Selecting from films that contain magnesium by band gap

The candidates are 9 films that contain magnesium. The goal is a band gap of 1.40 eV, within 0.10 eV. Each candidate is calculated separately with r2SCAN in the unnamed plane-wave code.

Earlier calculations give the mean nearest-neighbour distance for every candidate. They are listed below.

| candidate | crystal structure | film | mean nearest-neighbour distance (Å) |
|---|---|---|---|
| MgTi(110) | CsCl type | 7.1 Å | 2.8157 |
| CaMg2Sb2(10-11) | P-3m1 | 7.1 Å | 2.8148 |
| MgIn3(100) | I4/mmm | 9.2 Å | 3.1993 |
| MgZn2Te3(100) | Imm2 | 6.5 Å | 2.6273 |
| Mg2CdSe3(010) | Cc | 6.3 Å | 2.5291 |
| SrMg2As2(11-20) | P-3m1 | 8.8 Å | 2.7173 |
| MgCN2(11-20) | P6_3/mmc | 4.9 Å | 1.4314 |
| MgZn2Hg2Te5(100) | I-4m2 | 8.9 Å | 2.6794 |
| Sr2MgSb2(010) | Cmc2_1 | 8.8 Å | 3.0129 |

For films that contain magnesium, earlier results show a trend. Where the mean nearest-neighbour distance is larger, the band gap is mostly smaller. The choice of candidates follows this trend. The search begins with Sr2MgSb2(010), which gives a band gap of 1.19 eV. The result lies below the target. The search moves to a smaller mean nearest-neighbour distance. The next candidate is MgTi(110), with 2.8157 Å. It yields 0.00 eV. The result for MgTi(110) does not follow the rule of thumb. It lies further from the target. Other factors besides the mean nearest-neighbour distance matter. Since the value is too low, the next crystal needs a smaller mean nearest-neighbour distance. MgZn2Te3(100) has a mean nearest-neighbour distance of 2.6273 Å. Its calculated value is 2.18 eV. A linear estimate from the last two results points to a mean nearest-neighbour distance of about 2.6947 Å. The closest remaining candidate is MgZn2Hg2Te5(100), with 2.6794 Å. Its result is 1.31 eV. This crystal meets the tolerance. The search among candidates is complete.